### On the share of S replaced by Se required for a chosen lattice parameter c in MgHgS2 (P-4m2)

The aim is to find the share of S replaced by Se that brings the lattice parameter c of MgHgS2 (P-4m2) to 5.8663 Å with a tolerance of 0.0100 Å. Calculations are carried out at the PET-OMat-S+D3(BJ) level in UPET 0.3.1. Runs are available exclusively at 0, 25, 75 and 100 %, and no intermediate settings were examined.

Starting at 0 %, we obtain 5.6767 Å.

With the extreme setting yielding an insufficient value in the first run, the remaining candidates all lie on a single side. The subsequent calculation at 75 % returns 5.8692 Å.

As this matches 5.8663 Å within the tolerance, the procedure is complete after two runs.